The question addressed is which of 9 crystals that contain aluminium has an effective hole mass of 0.9 mₑ, within 0.1 mₑ. The effective hole mass is calculated one candidate at a time with mBJ in VASP. Before the values were calculated, the structures were relaxed with PBEsol.

Values of band gap from earlier calculations are given below for each candidate.

```
candidate   structure  band gap (eV)
Al2GaIn2N5        R3m          1.693
AlGa2InSb4         Cm          0.595
AlInO3           R-3c          3.874
AlAgSeS            Cc          2.622
Al2GaAs3         Imm2          2.178
AlGaIn2P4         R3m          1.780
ScAlIn2N4        P2/m          2.029
LaY3Al4O12      Im-3m          4.158
GaAl3As4         P3m1          1.888
```

In choosing candidates, use is made of earlier results for crystals that contain aluminium, in which a larger effective hole mass was mostly found where the band gap was larger.

A first calculation was made for AlGaIn2P4, giving 0.3 mₑ. The value is too low. The search moves to a larger band gap. For Al2GaAs3, with 2.178 eV, the result is 0.3 mₑ. Since the result was too low, AlAgSeS was chosen next for its larger band gap of 2.622 eV. A value of 0.9 mₑ was obtained. With this result, the crystal sought is identified, and the search is stopped.